This entry identifies which of 15 sheets that contain sulfur has an electron affinity of 4.600 eV, within 0.080 eV. It calculates the electron affinity for one candidate at a time with LDA in GPAW. The geometries rest on a prior relaxation with PBEsol, a different method from the one used for the values. For each candidate, the band gap is already known from earlier calculations:

\begin{tabular}{lr}
\hline
candidate & band gap (eV) \\
\hline
BiSb3Te4SeS & 0.62 \\
Sr3SO6 & 2.53 \\
WS2 & 1.93 \\
ZrSeS & 0.45 \\
MoSeS & 1.59 \\
InS & 1.91 \\
SrBiS2F & 0.71 \\
Sb2S3 & 1.06 \\
SnPHS3 & 2.02 \\
GaBiS3 & 1.29 \\
Pb3SO6 & 2.63 \\
Zr2SeS3 & 0.63 \\
As2S3 & 2.02 \\
GeSnSb4S8 & 0.47 \\
MoS2 & 1.81 \\
\hline
\end{tabular}

For sheets that contain sulfur, earlier results link a larger band gap to a smaller electron affinity in most cases. The choice of the next candidate follows this trend.

The first result, for Sb2S3, is 4.513 eV. Too low. A candidate with a smaller band gap follows, namely Zr2SeS3 at 0.63 eV, and yields 5.565 eV. Since the value lies above the target, the search picks SrBiS2F, whose band gap of 0.71 eV is larger. It gives 4.658 eV. This crystal meets the target of 4.600 eV, so no further candidate follows.